**Target volume per atom of YZnIn (Imma): search over strain along [010] under uniaxial stress**

Calculations with PBE in VASP were used to determine the strain along [010] under uniaxial stress at which the volume per atom of YZnIn (Imma) reaches 22.453 Å³, within 0.040 Å³. No settings other than -3, -1.5, 0, +1.5 and +3 % were considered in the calculations.

At -3 %, the first run yields 22.132 Å³. The next run used -1.5 %, which gave 22.297 Å³. This setting was chosen on the side indicated by physics, since stretching a crystal usually gives it more volume and the preceding value was too low. A linear estimate through the last two results gives about -0.1 %. The closest available setting, 0 %, is used next and yields 22.467 Å³. The target 22.453 Å³ is thereby reached within the tolerance, and no further runs were made.